Among 10 crystals that contain oxygen, the task is to find one with a minimum direct gap of 3.048 eV, within 0.080 eV. The minimum direct gap is calculated with PBE in the unnamed code, one candidate at a time.

From earlier calculations, the formation energy is already known for each candidate. The values are as follows.

<table>
<tr><th>candidate</th><th>formation energy (eV/atom)</th></tr>
<tr><td>NaLaSeO (R3m)</td><td>-2.114</td></tr>
<tr><td>SrMn2O4 (I4_1/a)</td><td>-2.082</td></tr>
<tr><td>BaLiBiTeO6 (F-43m)</td><td>-1.575</td></tr>
<tr><td>KTaAl2O6 (P4mm)</td><td>-2.334</td></tr>
<tr><td>BaSb2O6 (P-31m)</td><td>-1.862</td></tr>
<tr><td>LaGaO3 (R-3c)</td><td>-2.644</td></tr>
<tr><td>Ba4SrZr5O15 (Cmmm)</td><td>-3.275</td></tr>
<tr><td>Sr2TiSnO6 (Pmm2)</td><td>-2.639</td></tr>
<tr><td>Al3BiO6 (R3)</td><td>-2.390</td></tr>
<tr><td>ZrTiPb2O6 (I4/m)</td><td>-2.361</td></tr>
</table>

Since earlier results for crystals that contain oxygen mostly pair a higher formation energy with a smaller minimum direct gap, the formation energy of each candidate serves as a guide to its minimum direct gap.

We start with Al3BiO6, which gives 2.823 eV.

Since the value is too low, the next choice is Sr2TiSnO6, with a lower formation energy of -2.639 eV/atom. The result is 3.019 eV.

That value is close enough to 3.048 eV, so this crystal is the one sought, found after two runs.